## On the pressure required for a specified mean nearest-neighbour distance in InP (wurtzite)

The aim is to determine the pressure at which the mean nearest-neighbour distance of InP (wurtzite) reaches 2.5663 Å to within 0.0010 Å. The question is addressed through calculations with PBE in ABINIT 10.8.3. Runs were possible at 0, 0.5, 1 and 1.5 GPa only, and the discussion below is confined to these settings.

A first run is made at 0 GPa, yielding 2.5805 Å. At 1 GPa, the calculation gives 2.5666 Å. This setting was selected because the preceding value was too high and because pressure usually brings the atoms closer together. The deviation from the target is within the tolerance. The search is accordingly complete after two runs.